The target is a formation energy of −0.501 eV/atom, with a tolerance of 0.100 eV/atom. There are 10 crystals of space group P4/mmm to choose from. Each formation energy comes from a WC calculation in SIESTA 5.4.2.

For reference, the table gives the mean nearest-neighbour distance of all candidates. The numbers are from earlier calculations.

\begin{tabular}{lr}
\hline
candidate & mean nearest-neighbour distance (Å) \\
\hline
Ta3Pt5W2 & 2.765 \\
Al2CoAg & 2.554 \\
Zn2TeSe & 2.760 \\
NaHf2BiO6 & 2.194 \\
VTeF2 & 2.092 \\
La2NiSiTe6 & 2.768 \\
NaZr2BiO6 & 2.212 \\
NaTi2BiO6 & 2.080 \\
KLaSn2S6 & 2.715 \\
Ca2ZrSnO6 & 2.193 \\
\hline
\end{tabular}

Among crystals of space group P4/mmm, a larger mean nearest-neighbour distance usually goes with a higher formation energy. The search uses this to pick the next candidate.

The search starts with NaZr2BiO6. The result is −2.633 eV/atom.

The value is too low. The next crystal, La2NiSiTe6, has a larger mean nearest-neighbour distance of 2.768 Å. The result is −0.498 eV/atom.

The search is complete after two runs. This crystal meets the target.